Using PBE in CP2K 2026.2, we look for the pressure that brings the lattice parameter a of BaSrZr2S6 (P-6m2) to 6.8407 Å, within 0.0050 Å. We restrict the search to 0, 0.5, 1 and 2 GPa, since these are the only settings at which a run is possible.

The first run, at 0 GPa, gives 6.8718 Å. The value so far is too high. Since pressure usually shortens the lattice parameters, we move to 0.5 GPa, which gives 6.8436 Å. With this value inside the tolerance, the search is complete after two runs.